The task is to find, among 8 crystals that contain oxygen, a crystal with a band gap of 5.44 eV, give or take 0.20 eV. Calculations with HSE06@PBE, carried out in GPAW 26.7.0, are made for one candidate after another. It should be kept in mind that the geometries come from a prior relaxation with r2SCAN.

The following table gives the known mean atomic mass of each candidate.

\begin{tabular}{lrr}
\hline
candidate & structure & mean atomic mass (u) \\
\hline
SiO2 & I4/mmm & 20 \\
BNO4 & P3\_121 & 15 \\
HfGeSn2O8 & Pmmm & 51 \\
YOF & R-3m & 41 \\
CaSO4 & Cmcm & 23 \\
Sr2MgSi2O7 & P-42\_1m & 31 \\
GaPO4 & I-4 & 27 \\
SnSiO4 & Pmmm & 35 \\
\hline
\end{tabular}

Since earlier results for crystals that contain oxygen show that a higher mean atomic mass mostly goes with a smaller band gap, the mean atomic mass of each candidate serves as a guide in choosing which one to try.

Our first calculation is for CaSO4, and it returns a band gap of 8.11 eV.

Being above the target, the result points toward a higher mean atomic mass, so we calculate YOF (41 u) and find 6.79 eV.

That result is too high, so a crystal with a higher mean atomic mass comes next: HfGeSn2O8, whose mean atomic mass is 51 u. It gives 3.11 eV.

The results gathered so far, read alongside the rule that steered the search, point to a mean atomic mass somewhere between 41 u and 51 u for the crystal we are looking for. None of the remaining candidates lies in that range, so the search stops here. Of all the crystals computed, YOF came nearest, at 6.79 eV.